# A crystal with a given volume per atom among crystals that contain magnesium

This section looks for a volume per atom of 16.7 Å³ among 10 crystals that contain magnesium, with a tolerance of 0.3 Å³. Calculations use PBE+U in VASP 6.6.1 and are done one by one.

We already have the mean atomic mass for every candidate, as follows.

<table>
<tr><th>candidate</th><th>mean atomic mass (u)</th></tr>
<tr><td>MgCr7O12 (Im-3)</td><td>29.0</td></tr>
<tr><td>Mg2Nb2Co2O9 (P-3c1)</td><td>33.1</td></tr>
<tr><td>Mg2MnRuO6 (P2_1/c)</td><td>30.1</td></tr>
<tr><td>Mg6MnZnO8 (P4/mmm)</td><td>24.6</td></tr>
<tr><td>GdMg4Zn8 (C2/m)</td><td>59.8</td></tr>
<tr><td>GdMg16Al12 (R3m)</td><td>30.0</td></tr>
<tr><td>Rb4MgCo3F12 (Im-3m)</td><td>38.5</td></tr>
<tr><td>MgFe2F8 (I422)</td><td>26.2</td></tr>
<tr><td>MgZnO2 (P-6m2)</td><td>30.4</td></tr>
<tr><td>MgZnCrO4 (P4_322)</td><td>29.4</td></tr>
</table>

Earlier results for crystals that contain magnesium show that those with a higher mean atomic mass mostly have a larger volume per atom. This guides the choice. The first candidate is GdMg16Al12. Its volume per atom comes out at 20.3 Å³. Too high. Next is Mg6MnZnO8, whose mean atomic mass is lower at 24.6 u. The result is 9.9 Å³. From a straight line through the last two points, the target lies near a mean atomic mass of 28.1 u. We take MgCr7O12, at 29.0 u, and get 10.3 Å³. To bring the value up, a crystal with a higher mean atomic mass is chosen. This is MgZnCrO4 (29.4 u), which gives 10.9 Å³. The search ends without a match. Based on the results so far and the search rule, the wanted crystal should have a mean atomic mass between 29.4 u and 30.0 u. No untried candidate falls in that range. The closest result was for GdMg16Al12, at 20.3 Å³.